Goal: a mean nearest-neighbour distance of 2.384 Å (within 0.001 Å) for Al2AsP (P-4m2), reached by changing the shear strain between [100] and [001]. Calculations were done with GFN1-xTB in tblite. Only the settings 0, +1.5, +3 and +4.5 % were available for the runs.

The search began at 0 %. The result was 2.392 Å. After the first run at the end of the range gave too high a value, the only settings left were on one side of it. We ran +1.5 % next. The result was 2.388 Å. Drawing a straight line through the last two results put the target near +3.0 %. The closest setting we could use was +3 %. It gave 2.383 Å. With that, the target was met and the search was closed.